NaCl (rock salt): finding the strain along [001] under uniaxial stress that gives a target band gap

The question addressed by these PBEsol calculations in VASP 6.6.1 is at which strain along [001] under uniaxial stress the band gap of NaCl (rock salt) equals 4.98 eV, within a tolerance of 0.01 eV. Only the settings -1, 0, +1 and +2 % were available for the runs.

The first run, at 0 %, gives 5.02 eV.

To learn which way the value moves, a second run is made at +2 %, since the result so far is too high. This run gives 4.96 eV.

A straight line through the last two runs reaches the target at about +1.3 %. The nearest available setting is +1 %, which gives 4.99 eV.

This is within the tolerance of the target, so the search ends here.